Here the task is to find, among 11 crystals of space group Cmmm, a crystal whose Young's modulus is 544.15 GPa, with a tolerance of 20.00 GPa. Each candidate is calculated separately with MACE-MPA-0, running MACE.

For each candidate the volume per atom is already available from earlier calculations. I list them here.

```
candidate   volume per atom (Å³)
TiTa5C6                     11.0
TiNbAl2                     16.5
TaNiO4                      11.5
Co3Ni2Ru5                   12.4
W3MoSi8                     13.5
Ba3Ni                       50.1
SnPb3S4                     26.7
Al6Ni5Cu                    12.1
NbAsO4                      12.5
LaWO4                       15.0
ZrHfCo4Ge4                  14.6
```

Earlier results tell me that, for crystals of space group Cmmm, the Young's modulus mostly goes down when the volume per atom goes up. This guides which candidate I try next.

Starting with NbAsO4, I get 167.43 GPa. The value falls short, so I look for a smaller volume per atom and pick TiTa5C6, at 11.0 Å³. Its result is 547.85 GPa. This is close enough to the target of 544.15 GPa, so I stop here with this crystal after two runs.